The aim of this search is to find the strain along [100] under uniaxial stress at which the volume per atom of BaFe2S3 (Cmcm) reaches 19.83 Å³, within 0.01 Å³. Each run is a PET-MAD-S 1.6 calculation in UPET. The set of settings for which runs can be carried out is fixed to -1.5, -0.75, 0, +0.75 and +1.5 %.

Starting at 0 %, the calculation returns 19.85 Å³.
Because stretching a crystal usually gives it more volume, and the value so far is too high, the workflow moves to -1.5 %. This run gives 19.72 Å³.
Since the results at -1.5 % and 0 % lie on either side of the target, the next run is placed between them, at -0.75 %. It gives 19.79 Å³.
Since -0.75 % and 0 % are neighbours among the available settings and their results bracket 19.83 Å³ without either being within the tolerance, no setting satisfies the search. The best available is 0 %, at 19.85 Å³. Linear interpolation gives about -0.25 % for the target.